This section describes a search: at which strain along [110] under uniaxial stress does the volume per atom of LiFeP (P4/nmm) come to 13.240 Å³, within 0.020 Å³? The calculations were done with PET-OMAD-S, using UPET 0.3.1. We can run the calculation at 0, +1.5, +3 and +4.5 %, and at no other setting.

A first run at 0 % yields 12.895 Å³. The result so far is too low, and stretching a crystal usually gives it more volume. On that basis the search continues with +3 %, which returns 13.133 Å³.

The last two points, joined by a straight line, suggest about +4.3 %. We take the nearest available setting, +4.5 %, which gives 13.248 Å³. With this result inside the tolerance, the search is complete. It took three runs in total.

The following table gathers the runs described so far, in the sequence in which they were made.

```
strain (%),volume per atom (Å³)
0,12.895
3,13.133
4.5,13.248
```